**Finding the strain along [001] under uniaxial stress that gives ScTaSi2O8 (I-4m2) a set effective electron mass**

The task was to find the strain along [001] under uniaxial stress that brought the effective electron mass of ScTaSi2O8 (I-4m2) to 1.760 mₑ, within 0.010 mₑ. Calculations were done with optB86b-vdW in VASP 6.6.1. Before these calculations, the crystal structures were relaxed with PBE. Runs were possible only at -2, -1, 0, +1 and +2 %.

A first run at 0 % gave 1.820 mₑ. Too high, with no direction known from one run: the next run was at +1 % and gave 1.753 mₑ. The value was within the tolerance, which ended the search. By interpolation, the setting for exactly 1.760 mₑ was about +0.90 %.